Among 11 crystals that contain arsenic, one with a formation energy of -0.364 eV/atom is sought, within 0.080 eV/atom. The formation energy comes from SevenNet-l3i5+D3(BJ) runs in SevenNet, one candidate after the other.

For every candidate the mean atomic mass is known in advance:

| candidate | structure | mean atomic mass (u) |
|---|---|---|
| AlGaSbAs | R3m | 73.3 |
| Sc2AsPO8 | I-4m2 | 27.0 |
| Cd2AsI | R3m | 106.7 |
| Rb2KAsCl5F | I4mm | 48.1 |
| ScAsO4 | I-4 | 30.6 |
| In7As3P3N | Imm2 | 81.1 |
| Rb2KAsCl6 | Fm-3m | 49.8 |
| Al5In3Sb4As4 | Cm | 79.1 |
| HgSbAsO6 | P312 | 54.8 |
| AlB5As6 | P-6m2 | 44.2 |
| AlGa3As2P2 | Cm | 56.0 |

Among crystals that contain arsenic, a higher mean atomic mass has mostly gone with a higher formation energy in earlier results. The choice follows this trend.

First: In7As3P3N. Result: -0.100 eV/atom. The result exceeds the target, so a crystal with a lower mean atomic mass follows. AlGaSbAs, with 73.3 u, gives -0.226 eV/atom. A straight line through the last two results puts the target at a mean atomic mass of about 64.8 u. AlGa3As2P2 comes nearest among those left, at 56.0 u, and gives -0.409 eV/atom. The result lies within the tolerance, so this is the crystal being sought.